# A crystal with a set shear modulus, sought among crystals of space group P-6m2

Among 11 crystals of space group P-6m2, we seek one with a shear modulus of 136 GPa (within 5 GPa). Candidates are calculated singly, with PET-OMAD-S in UPET, until one meets this.

For each candidate, the mean nearest-neighbour distance is already known from previous calculations. These values are collected below.

| candidate | mean nearest-neighbour distance (Å) |
|---|---|
| ScTi6Mo | 2.8514 |
| La2AgPtGe2 | 2.7769 |
| Nb4SeS3 | 2.5131 |
| Li6ZnCu | 2.7115 |
| InCuPd2 | 2.6193 |
| NiIr3 | 2.5962 |
| W2SiC | 2.2858 |
| Ba2Ag2CS | 2.6798 |
| Mo2SiC | 2.2764 |
| Cu2BiSb | 2.6108 |
| Mo2BAs | 2.3392 |

For crystals of space group P-6m2, previous results indicate that the shear modulus is mostly lower where the mean nearest-neighbour distance is larger. The search makes use of this when choosing the next crystal.

1. For the first candidate, La2AgPtGe2, the shear modulus comes out at 33 GPa.
2. That is too low, so the next candidate is a crystal with a smaller mean nearest-neighbour distance: Nb4SeS3, whose mean nearest-neighbour distance is 2.5131 Å. It gives 73 GPa.
3. The result is below the target. We therefore move to a smaller mean nearest-neighbour distance and take W2SiC (2.2858 Å), which gives 158 GPa.
4. Assuming a straight line through the last two results gives an estimated mean nearest-neighbour distance of 2.3446 Å. Of the candidates still open, Mo2BAs, with 2.3392 Å, is closest. It gives 139 GPa.

This crystal meets the requirement, and the search is complete.